The task is to find, among 11 crystals that contain hafnium, one with a density of 7.9 g/cm³ ± 0.2 g/cm³. The candidates are calculated one after another with r2SCAN in VASP.

The mean atomic mass of each candidate is already known and listed below.

```
candidate            mean atomic mass (u)
Sr3Hf3In2C2 (P-4m2)                 105.2
Hf3Ti3Si4 (Amm2)                     79.1
Hf2N2O (Cc)                          80.2
HfSi2PbO8 (Imm2)                     47.5
HfTiV2S8 (Cmm2)                      48.7
Zr3HfS8 (P-43m)                      59.1
Hf2SiSnO8 (Cmmm)                     52.6
YHf2Nb (Pmm2)                       134.7
Hf5Ge3PbC3 (P3m1)                   112.8
ZrHfTi2O8 (P422)                     41.1
Hf2TiNbS8 (Cmm2)                     62.9
```

For crystals that contain hafnium, earlier results indicate that a higher mean atomic mass mostly goes with a higher density. The search uses this relation.

For HfSi2PbO8, chosen first, the result is 7.5 g/cm³.

This is too low, so a crystal with a higher mean atomic mass is taken next: Hf2SiSnO8, with 52.6 u. It gives 7.9 g/cm³.

With a result this close to 7.9 g/cm³, this crystal is the one looked for, and the search is complete.